## Maximum zone-centre phonon frequency without LO shift across crystals of four elements

This entry looks for a maximum zone-centre phonon frequency without LO shift of 357.75 cm⁻¹, to within 20.00 cm⁻¹, among 10 crystals of four elements, calculating one candidate at a time with PET-OMAD-S+D3(BJ) in UPET 0.3.1.

Known bulk moduli of the candidates, taken from earlier calculations:

| candidate | structure | bulk modulus (GPa) |
|---|---|---|
| AlGaInAs3 | Imm2 | 66.24 |
| YSc2InN4 | Cmmm | 193.90 |
| W2Mo2TeSe7 | Pm | 72.18 |
| Cd5Te2Se2S | R3m | 51.93 |
| YBi2SbS6 | Cm | 43.30 |
| AlGaInN3 | P3m1 | 170.48 |
| Sc3Al3In2N8 | Cm | 179.85 |
| Zn3Bi2S2Cl8 | C2/m | 39.25 |
| Al4SbAsP2 | Cm | 72.88 |
| Y2ScGaN4 | R3m | 187.95 |

For crystals of four elements, past results show a higher bulk modulus usually together with a higher maximum zone-centre phonon frequency without LO shift. Candidates are picked accordingly.

Starting with Al4SbAsP2, the result is 427.75 cm⁻¹. The result lies above the target, so the search moves to a lower bulk modulus. Cd5Te2Se2S, at 51.93 GPa, gives 284.66 cm⁻¹. The linear estimate from the last two results is a bulk modulus of about 62.63 GPa. Of the crystals left, AlGaInAs3, at 66.24 GPa, is nearest, and it gives 364.33 cm⁻¹. Found it. This crystal meets the tolerance after three runs.